Looking for the pressure that puts the band gap of BeTe (zinc blende) at 2.938 eV to within 0.006 eV, using GLLB-SC calculations in GPAW. All geometries had been relaxed with PBEsol before this step. The available settings are limited to 0, 0.5, 1, 1.5 and 2 GPa, and the answer must be sought among these.

Run 1 at 0 GPa gives 3.069 eV. Since the first run already used an extreme setting and its value was too high, the search can only move one way. 1 GPa is next and gives 3.003 eV. Going by a linear estimate, about 1.98 GPa. The nearest setting is 2 GPa, giving 2.941 eV. Close enough to 2.938 eV, so we're done.